Log: strain normal to the plane of MgZn2HgSe4 (Pmm2) as a function of biaxial strain in the (001) plane

I am searching for the biaxial strain in the (001) plane that brings the strain normal to the plane of MgZn2HgSe4 (Pmm2) to -1.3 %, within 0.1 %. Each run is a PBE calculation in VASP 6.6.1. Runs are possible at -1, -0.5, +0.5 and +1 % and at no other setting.

I started at +0.5 % and got -0.6 %.
The current value is too high, and a crystal that is stretched in a plane usually gets thinner across it. That points me to +1 %, which came out at -1.2 %.
This is within tolerance, so the search ends after two runs.